# Finding the pressure that gives NaMgAs (P4/nmm) a chosen density

Our task is to find the pressure at which NaMgAs (P4/nmm) has a density of 2.853 g/cm³, within 0.008 g/cm³. Calculations with PBE, run in CP2K, will answer it. The choice is restricted to 0, 0.5, 1 and 2 GPa, since these are the only settings at which a run can be made.

The first run, at 1 GPa, gives 2.929 g/cm³. So far the value is too high. Physics gives a clear hint here: pressure raises the density. Following that hint, we move to 0 GPa and obtain 2.849 g/cm³. This meets the tolerance, and no further runs are needed. Between the runs, interpolation gives about 0.050 GPa as the setting for exactly 2.853 g/cm³.